For GaAlSb2 (P-4m2), the share of Sb replaced by As is sought at which the lattice parameter a comes to 4.05 Å within 0.02 Å. The runs use PBE in VASP. Calculations are available only at the following settings: 0, 25, 50, 75 and 100 %.

The first run, at 0 %, gives 4.40 Å.

A value that is too high at an extreme setting leaves one direction open. The search moves to 25 %, which gives 4.32 Å.

The change was in the right direction but too small. Going on to 50 % gives 4.23 Å.

Moving further in the same direction, the run at 75 % gives 4.15 Å.

The last step went the right way but not far enough, so the next run is at 100 %. It gives 4.06 Å.

This is within the tolerance, which ends the search after five runs.